At which strain along [0001] under uniaxial stress does the Fermi velocity of CuPt (R-3m) reach 7.5 ×10⁵ m/s, within 0.1 ×10⁵ m/s? You answer this with PBE calculations in Quantum ESPRESSO. Only the settings 0, +1.5, +3 and +4.5 % are available for runs.

The search begins at 0 %, which gives 7.3 ×10⁵ m/s. The first value is too low, and the setting behind it already lies at the edge of the range. The remaining candidates all lie on one side, and +1.5 % comes next. It yields 7.5 ×10⁵ m/s. That meets the target within the tolerance. The search ends here, after two runs.